Problem: for Mo4Te7Se (Pm), which biaxial strain in the (001) plane brings the volume per atom to 25.9 Å³ within 0.1 Å³? Each trial is a rev-vdW-DF2 calculation in VASP. Runs are possible only at -1.5, 0, +1.5 and +3 %.

A first run at 0 % yields 24.8 Å³. The value is too low. We know that stretching a crystal usually gives it more volume, so +1.5 % is the setting to try, and it yields 25.3 Å³.

A straight line through the last two runs reaches the target at about +3.3 %. The nearest available setting is +3 %, which gives 25.9 Å³. This is within the tolerance, and the search stops here, after three runs.